The question is which of 14 crystals that contain iron has a longitudinal speed of sound of 4.068 km/s, within 0.040 km/s. It is answered by calculating the longitudinal speed of sound of the candidates one by one, with EAM in LAMMPS 22 Jul 2025.

The mean atomic mass of each candidate is already known and is listed in the following table.

```
candidate,mean atomic mass (u)
Fe4NiCu2Pt (Amm2),76
Fe4CoPd5 (P4/mmm),81
Fe2Ni9Pt (P4/mmm),70
Fe2CoCu (Cmmm),59
Fe2CoNi (Cmmm),57
FeCo3 (P-3m1),58
FeCoNiPt (Pmm2),92
Fe2Co3Ag3 (P4mm),77
Fe2Ni3Pt3 (Pmm2),109
Fe7Ni3Pt4 (Pm),96
FeCo2Pd3 (Pmm2),82
FeNiPt2 (P3m1),126
FeCoNiPt (P4mm),92
Fe2CoNi2 (R3m),58
```

The choice of candidates can be guided by earlier results for crystals that contain iron. In those, the longitudinal speed of sound was mostly lower when the mean atomic mass was higher.

The calculation is first made for FeCo3, giving 5.214 km/s.

This result is too high, so a crystal with a higher mean atomic mass is chosen next: FeNiPt2, whose mean atomic mass is 126 u. It gives 4.077 km/s.

With this crystal the target is reached, so no further candidates need to be calculated.